V (bcc): finding the biaxial strain in the (110) plane that gives a wanted Drude plasma energy

At what biaxial strain in the (110) plane does the Drude plasma energy of V (bcc) reach 8.461 eV, within 0.010 eV? Calculations with PBEsol in Elk were used to find out. Bear in mind that we can only look at -0.75, 0, +0.75 and +1.5 %, since those are the settings for which runs can be done here.

The search begins at 0 %, which gives 8.427 eV. This falls short of the target, but a single run cannot tell which way to go. A second run at +0.75 % gives 8.385 eV.

A straight line through the last two runs reaches the target at about -0.61 %. The nearest available setting is -0.75 %, which gives 8.486 eV. Here the available settings are simply too coarse. The target of 8.461 eV falls between neighbouring settings -0.75 % and 0 %, and neither result is within the tolerance. Interpolating in a straight line gives about -0.43 %. The closest actual result is 8.486 eV, for -0.75 %.